Which of 9 crystals of two elements has a density of 4.218 g/cm³, within 0.600 g/cm³? I calculate the density with PET-OMAD-S in UPET 0.3.1, one candidate at a time.

Each candidate's mean atomic mass is known beforehand and appears below.

```
candidate          mean atomic mass (u)
BeO (wurtzite)                     12.5
VB (rock salt)                     30.9
Rb2S (P6_3/mmc)                    67.7
Tl2Te5 (I4/m)                     149.5
PdPt (P4/mmm)                     150.8
InAu (NiAs type)                  155.9
SnBr2 (rutile)                     92.8
TaW3 (Cu3Au type)                 183.1
CuPt3 (P-6m2)                     162.2
```

Among crystals of two elements, those with a higher mean atomic mass have mostly shown a higher density in earlier results. I relied on this when selecting candidates.

1. For TaW3, the first candidate, I get 18.424 g/cm³.
2. To bring the value down, I pick Rb2S, with a lower mean atomic mass (67.7 u), and get 3.548 g/cm³.
3. The last two results, joined by a straight line, suggest a mean atomic mass of about 72.9 u. I take SnBr2 (92.8 u) as the nearest candidate left and get 4.360 g/cm³.

So this crystal is the one I was looking for, found after three runs.